**Matching a required formation energy within crystals of 5 elements**

The search covers 12 crystals of 5 elements. Target: a formation energy of -2.00 eV/atom, tolerance 0.09 eV/atom. Each candidate is calculated separately with PBEsol in SIESTA 5.4.2.

Each candidate's mean atomic mass is available in advance, as listed:

```
candidate      structure  mean atomic mass (u)
ScZr2HfCu4Si8       I4mm                    55
ZrSnTeSeS2            Cc                    80
MgZn2HgSe2S2        Ima2                    72
Ni2PdPtSi2Ge2         Pm                    78
BaSrVSbO6          F-43m                    49
HfTiVMoO8             P2                    42
TaNbSbAs2P            Cm                    96
Sc2GaInSiO8           Cm                    33
Mg4Hg2Te4SeS          C2                    93
CoNiPd2Si2Ge2         Pm                    66
ZrHfTi2Nb2N6          C2                    53
Mn6ZnAgCN           P4mm                    53
```

Earlier results for crystals of 5 elements show that a higher mean atomic mass mostly goes with a higher formation energy. This guides the choice among crystals of 5 elements. Starting with Mg4Hg2Te4SeS, the calculated formation energy is -0.68 eV/atom. Since the value exceeds the target, MgZn2HgSe2S2 is chosen next for its lower mean atomic mass of 72 u. Result: -0.74 eV/atom. The result is above the target, so the next candidate has a lower mean atomic mass: BaSrVSbO6, at 49 u. It gives -2.43 eV/atom. By a linear estimate from the last two results, the target lies at a mean atomic mass near 55 u. ScZr2HfCu4Si8, at 55 u, is the closest remaining candidate and gives -0.56 eV/atom. The last value is too high. Moving to a lower mean atomic mass, the next candidate is ZrHfTi2Nb2N6, with 53 u. It gives -1.94 eV/atom. The target of -2.00 eV/atom is met by this crystal, and the search stops here.